We require the pressure that brings the electronic permittivity of LaAsO4 (I4_1/amd) to 3.734 (tolerance 0.004). Runs were made with VASP at the LDA level. Calculations can only be run at the following settings: 0, 4, 8, 12 and 16 GPa.

The initial run was made at 16 GPa and gave 3.773. Because the first setting was at the edge of the range and its value was too high, the remaining settings all lie in one direction. 12 GPa follows and returns 3.755.

A straight line through the last two runs reaches the target at about 7.3 GPa. The nearest available setting is 8 GPa, which gives 3.736. The value falls within tolerance, which concludes the search after three runs.